### Finding the biaxial strain in the (100) plane that gives Er2BiO2 (I4/mmm) a wanted mean nearest-neighbour distance

We want the mean nearest-neighbour distance of Er2BiO2 (I4/mmm) to come to 2.4584 Å, within 0.0010 Å, by changing the biaxial strain in the (100) plane. Calculations with PBEsol in VASP show when it does. The choice is limited to -1.5, -0.75, 0, +0.75 and +1.5 %, the only settings at which runs can be made.

Start with 0 %: the result is 2.4697 Å. The current value is too high. Since stretching a crystal usually moves its atoms apart, we choose -1.5 %, and the result is 2.4504 Å. From the last two runs, a linear estimate puts the target at about -0.88 %. At -0.75 %, the nearest available setting, the result is 2.4589 Å. The result is within the tolerance, so no more runs are needed. The search took three runs.